This study addressed the biaxial strain in the (001) plane required for a minimum direct gap of 5.471 eV in HfO2 (I4_1/amd), within 0.020 eV. The minimum direct gap was calculated with r2SCAN using GPAW 26.7.0. Prior to these calculations, the structures were relaxed with PBE. Only the settings -3, -2, -1 and 0 % were available for the calculations.

The search began at 0 %, which gave 5.228 eV. With the first result too low at an end of the available range, all remaining candidates lay on a single side. -2 % was tried next and gave 5.467 eV. This value fell within the tolerance, so the search was concluded after two runs.